A wanted minimum direct gap for TiSiO4 (Pnc2), reached by changing the biaxial strain in the (001) plane

At which biaxial strain in the (001) plane does the minimum direct gap of TiSiO4 (Pnc2) come to 3.26 eV? The tolerance is 0.01 eV. Runs are done with r2SCAN in VASP. Geometry relaxation was done separately, using PBE. The choice is limited to -3, -2, -1 and 0 %. Runs at other settings are not possible.

Starting point: -2 %. Result: 3.24 eV. Below target. With one point the trend is unknown, so 0 % is tried next. Result: 3.07 eV. The change was in the wrong direction. A run at -3 %, on the other side, gives 3.29 eV. -3 % and -2 % are adjacent settings. Their results bracket the target of 3.26 eV. Neither lies within the tolerance. The nearer one is -2 %, giving 3.24 eV. The target would be reached at about -2.4 % on a straight line between them.